Which of these 11 crystals of space group R3 that contain nitrogen comes to a Debye temperature of 548 K within 10 K? Candidates are taken one at a time, with PET-OMat-S calculations in UPET.

Below, for each candidate, is its mean atomic mass, which is known beforehand.

| candidate | mean atomic mass (u) |
|---|---|
| In8AsN7 | 68 |
| Hf3Si3N8 | 52 |
| Al5GaN6 | 24 |
| Zr3Ge3N8 | 43 |
| Hf3Sn3N8 | 72 |
| Si3Pb3N8 | 58 |
| Ti3Si3N8 | 24 |
| ScAlGa3InN6 | 40 |
| Sc2Ga3InN6 | 41 |
| TaWMoN3 | 84 |
| Zr3Si3N8 | 34 |

For crystals of space group R3 that contain nitrogen, earlier data show a lower Debye temperature mostly accompanying a higher mean atomic mass. That trend informs which candidate comes next. A first run on Al5GaN6 returns a Debye temperature of 854 K. As the result is above the target, the next candidate should have a higher mean atomic mass. Si3Pb3N8, at 58 u, comes out at 359 K. The last two results, joined by a straight line, point to a mean atomic mass of about 45 u. Running Zr3Ge3N8 (43 u), the nearest remaining, gives 437 K. Below target, hence a candidate with a lower mean atomic mass: Zr3Si3N8, with 34 u, giving 576 K. On a straight line through the last two results, the target would lie at a mean atomic mass of roughly 36 u. Among the remaining candidates ScAlGa3InN6 comes closest, with 40 u. It gives 543 K. This crystal is the one sought, and the search ends.